## Tuning the electron affinity of MgZnO2 (P3m1) by thickness of a film with (11-20) faces

This page records a search for the thickness of a film with (11-20) faces that brings the electron affinity of MgZnO2 (P3m1) to 4.14 eV (tolerance 0.01 eV), using LDA as implemented in CP2K. Before these calculations, all structures were relaxed with PBE. Results can be obtained at 4.9, 6.6, 8.2 and 9.9 Å, but not at intermediate or further settings.

At 9.9 Å, the initial calculation yields 4.20 eV. With the first run at the outermost setting and its value too high, only settings on the opposite side are left to consider. The next run, at 6.6 Å, gives 4.07 eV.

With the target bracketed by 6.6 Å and 9.9 Å, a run at 8.2 Å, between the two, gives 4.14 eV. The result is within the tolerance, so no further runs are needed. The search required three runs in total.

All of the runs discussed so far are collected in the table below, in chronological order.

| thickness (Å) | electron affinity (eV) |
|---|---|
| 9.9 | 4.20 |
| 6.6 | 4.07 |
| 8.2 | 4.14 |